AlGaBN3 (Cm): pressure for a specified lattice parameter c

For AlGaBN3 (Cm), the pressure giving a lattice parameter c of 8.520 Å, within 0.010 Å, is located through LDA calculations in CP2K. The available settings are limited to 0, 4, 8 and 16 GPa. No other values can be run.

The search begins at 0 GPa, with a result of 8.649 Å.

Pressure usually shortens the lattice parameters. As the value is too high, 8 GPa is the next setting to try. It gives 8.524 Å.

That meets the target within the tolerance. The search stops here after two runs.